To find the pressure that gives Cs2AgSbCl6 (Fm-3m) a density of 3.652 g/cm³ (within 0.030 g/cm³), I ran a series of MACE-MPA-0 calculations in MACE. Only the following settings can be run: 0, 2, 4 and 6 GPa.

The first calculation is at 6 GPa and yields 4.319 g/cm³. Here it helps to recall that pressure raises the density. The value is currently too high, so the next run uses 2 GPa and gives 3.905 g/cm³. A straight line through the last two runs reaches the target at about -0.4 GPa. The nearest available setting is 0 GPa, which gives 3.631 g/cm³. That is within tolerance of the target, so the search stops here.